Search for a target band gap among crystals that contain silicon

To find which of 14 crystals that contain silicon had a band gap of 3.0 eV (tolerance 0.2 eV), I calculated the band gap candidate by candidate using CP2K with PBE+D3(BJ).

Values of volume per atom for all candidates were available from earlier calculations, as follows:

```
candidate   structure  volume per atom (Å³)
SiO2           P6_422                  13.8
SnSiO4         C222_1                  15.5
SiGeSn2         P-4m2                  28.2
SiGeSn2O8          Pm                  10.6
MgSiO3            R-3                   9.0
SiO2               C2                  17.0
Si2GeO6          C222                  14.6
SiGe4Sn3         P3m1                  27.2
SiGeO4             P1                  15.5
MgSiAsP           R3m                  22.2
CdCu2SiSe4        I-4                  22.5
Ga2SiGeO7          Cm                  11.3
Si2Ge3Sn3        Pmm2                  26.9
SiO2               P1                  17.0
```

Earlier results for crystals that contain silicon showed that those with a larger volume per atom mostly had a smaller band gap, so I used that to guide the choice. The search began with MgSiO3, for which I got 5.8 eV. That was too high, so I took a crystal with a larger volume per atom next: SnSiO4, with a volume per atom of 15.5 Å³. It gave 3.0 eV. That matched the target of 3.0 eV within the tolerance, which made this crystal the answer.